We want to find the share of Hf replaced by Nb at which the transverse speed of sound of HfB2 (P6/mmm) reaches 4.7 km/s, within 0.1 km/s. To answer this, we run PET-OMAD-S calculations in UPET. We are restricted here to a fixed set of settings, namely 0, 25, 50, 75 and 100 %.

At 25 %, the first calculation yields 4.4 km/s. The value is below the target. With only one run we cannot yet tell the direction, so we try 0 % next, which gives 4.3 km/s. By a linear estimate through the last two runs, the target lies near 100 %. The run at 100 %, the nearest available setting, gives 5.1 km/s. If we draw a straight line through the last two results, it meets the target near 50 %. We therefore run at 50 %, the closest available setting, and obtain 4.7 km/s. The value at 50 %, 4.7 km/s, lies within the tolerance, and we stop here after four runs.

The following table gathers every run discussed so far, listed in the order in which they were performed.

| share replaced (%) | transverse speed of sound (km/s) |
|---|---|
| 25 | 4.4 |
| 0 | 4.3 |
| 100 | 5.1 |
| 50 | 4.7 |